The aim here is to identify, among 9 crystals of space group P3m1 that contain nitrogen, a crystal whose band gap equals 1.423 eV within 0.100 eV. Candidates are calculated one after another with PBE+D3 in CP2K. For each candidate, the volume per atom has been determined in earlier calculations. These values are collected below.

| candidate | volume per atom (Å³) |
|---|---|
| AlBN2 | 8.215 |
| Al2In4Sb3N3 | 22.895 |
| In2AsN | 22.053 |
| AlIn2AsN2 | 17.457 |
| AlGaPN | 15.780 |
| AlGa5PN5 | 12.813 |
| Al2GaN3 | 10.841 |
| GaAlN2 | 11.095 |
| GaBPN | 11.872 |

Previous results for crystals of space group P3m1 that contain nitrogen indicate that the band gap is mostly smaller where the volume per atom is larger. This relation informs the selection.

The search begins with GaAlN2, whose band gap is calculated to be 2.792 eV. Being too high, this value points to a crystal with a larger volume per atom. AlGaPN, with 15.780 Å³, is calculated next and gives 0.000 eV. The last two results, joined by a straight line, point to a volume per atom of about 13.392 Å³. This is best matched among the remaining candidates by AlGa5PN5 (12.813 Å³), for which the value is 0.000 eV. The result lies below the target. A candidate with a smaller volume per atom is therefore selected, namely GaBPN, at 11.872 Å³, and its calculation yields 0.504 eV. On the basis of the results obtained so far and the criterion that guided the search, the desired crystal would be expected to have a volume per atom between 11.095 Å³ and 11.872 Å³. None of the remaining candidates falls within this interval, and the search therefore ends without a match. The closest result was that of GaBPN, at 0.504 eV.